We are looking for a crystal among 10 films that contain molybdenum whose density of states near the Fermi level is 0.35 states/eV per atom, give or take 0.02 states/eV per atom. Each candidate is calculated separately with r2SCAN in the unnamed plane-wave code. The table below lists the mean nearest-neighbour distance of each candidate, taken from earlier calculations.

\begin{tabular}{lrrr}
\hline
candidate & crystal structure & film & mean nearest-neighbour distance (Å) \\
\hline
Ru2Mo(110) & C2/m & 5.2 Å & 2.4564 \\
MoSiC2(11-20) & P3m1 & 9.4 Å & 1.8921 \\
NbW2Mo3(100) & C2/m & 9.5 Å & 2.6519 \\
Co2MoB4(001) & – & 12 Å, Co at the surface & 1.9229 \\
TiMo3C2N2(11-20) & P-3m1 & 5.7 Å & 2.0250 \\
VMo4Si2Ge(101) & I4/mcm & 4.3 Å & 2.4853 \\
W3Mo(010) & Cmmm & 4.5 Å & 2.5850 \\
WMoN2(11-20) & P3m1 & 7.3 Å & 1.9829 \\
BaMo3Te3(0001) & P6\_3/m & 6.8 Å & 2.7876 \\
W3MoSi8(010) & Cmmm & 11.8 Å & 2.5431 \\
\hline
\end{tabular}

Among films that contain molybdenum, a larger mean nearest-neighbour distance mostly goes with a higher density of states near the Fermi level, according to earlier results. That helps us decide which candidate to try.

We start with W3Mo(010), which gives 0.86 states/eV per atom. We are above the target. The next crystal, WMoN2(11-20), has a smaller mean nearest-neighbour distance (1.9829 Å) and gives 0.43 states/eV per atom. The value is above the target, so we go to a smaller mean nearest-neighbour distance. MoSiC2(11-20), with 1.8921 Å, gives 0.34 states/eV per atom. This is the one we were looking for, found after three runs.